## Solution: choosing one of the films that contain oxygen by its electron affinity

I want to find, among 13 films that contain oxygen, one with an electron affinity of 4.99 eV within 0.20 eV. Each candidate is calculated separately with LDA in CP2K. The structures used here had already been relaxed with PBEsol. From earlier calculations, the candidates have the following band gaps.

| candidate | crystal structure | film | band gap (eV) |
|---|---|---|---|
| MgO(11-20) | wurtzite | 5.0 Å | 2.507 |
| ZrO2(010) | P2_1/c | 7.8 Å | 2.189 |
| GeO2(100) | Pbcn | 8.7 Å | 1.616 |
| GaInCu2O4(11-20) | P-3m1 | 7.8 Å | 0.210 |
| V2O5(010) | Pmmn | 17.3 Å | 0.862 |
| Mg4ZnO5(010) | Immm | 6.3 Å | 2.608 |
| KTi2AlO6(110) | Amm2 | 4.3 Å | 3.146 |
| LaSO(110) | Cmce | 8.0 Å | 1.806 |
| AlInO3(11-20) | R3c | 5.2 Å | 1.546 |
| MgSiO3(100) | C2/m | 12.3 Å | 4.478 |
| NaSc2AgO4(010) | C2/m | 6.4 Å | 2.705 |
| ScZnInO4(11-20) | R3m | 8.5 Å | 1.825 |
| GaInO3(0001) | R-3 | 9.4 Å | 1.799 |

In earlier results for films that contain oxygen, the electron affinity is mostly smaller when the band gap is larger. This tells me which candidate to try.

1. I begin with ZrO2(010) and get an electron affinity of 1.79 eV.
2. The value is too low, so the next candidate is V2O5(010), with a smaller band gap of 0.862 eV. It yields 6.01 eV.
3. I draw a straight line through the last two results. It meets the target at a band gap near 1.183 eV, so I take AlInO3(11-20), with 1.546 eV, and get 5.24 eV.
4. A linear estimate from the last two results gives a band gap of about 1.768 eV. The closest remaining candidate is GaInO3(0001) (1.799 eV), which yields 5.07 eV.

That matches the target of 4.99 eV within the tolerance, so I stop here.